# Tuning the minimum direct gap of Ga2O3 (C2/m) by strain along [010] under uniaxial stress

To establish the strain along [010] under uniaxial stress at which the minimum direct gap of Ga2O3 (C2/m) equaled 2.128 eV to within 0.007 eV, a series of PBE calculations was run in SIESTA 5.4.2. The calculations were carried out on structures relaxed with PBEsol. Only the settings 0, +1, +2 and +3 % were available for the calculations.

The search began at +3 %, which gave 2.075 eV. With the first result too low at an end of the available range, all remaining candidates lay on a single side. +1 % was tried next and gave 2.174 eV. A straight line through the last two runs reached the target at about +1.9 %. The nearest available setting, +2 %, gave 2.126 eV. The target of 2.128 eV was thus met within the tolerance, and no further runs were made.